Out of 9 crystals of space group P-31m, I want one whose formation energy comes to −1.349 eV/atom within 0.030 eV/atom. The calculations use LDA in Quantum ESPRESSO 7.5, and I do them for one candidate at a time.

For each candidate, the volume per atom is known from earlier calculations:

| candidate | volume per atom (Å³) |
|---|---|
| SrPt2O6 | 13.42 |
| K2SnBi2S6 | 26.28 |
| Nb2N | 12.97 |
| Ta2N | 12.76 |
| Mo2N | 11.80 |
| SrPd2O6 | 13.23 |
| CdP2O6 | 9.48 |
| CdAs2O6 | 10.92 |
| Ti2N | 11.62 |

My choice follows a trend from earlier results for crystals of space group P-31m: a larger volume per atom mostly means a higher formation energy. First run: CdP2O6, giving −2.237 eV/atom. The value lies below the target, which points to a larger volume per atom. The next candidate is SrPt2O6, with 13.42 Å³, and it yields −1.351 eV/atom. That is within tolerance of the target, so this is the crystal the search was for.